# Finding the share of Nb replaced by W that gives NbVC (P3m1) a chosen density

At which share of Nb replaced by W does the density of NbVC (P3m1) come to 7.69 g/cm³, within 0.30 g/cm³? Calculations with PBEsol in Quantum ESPRESSO give the answer. Keep in mind that runs exist for 0, 33.3, 66.7 and 100 % only.

A first calculation at 0 % yields 7.04 g/cm³. The first run was made at an extreme setting, and the result was below the target. Only one side of the range is left to try. With 33.3 % the value is 8.61 g/cm³. The closest result is 7.04 g/cm³, obtained with 0 %. That setting and its neighbour form the pair 0 % and 33.3 %, whose results bracket 7.69 g/cm³ without either falling within the tolerance. A straight line between them meets the target at approximately 14 %.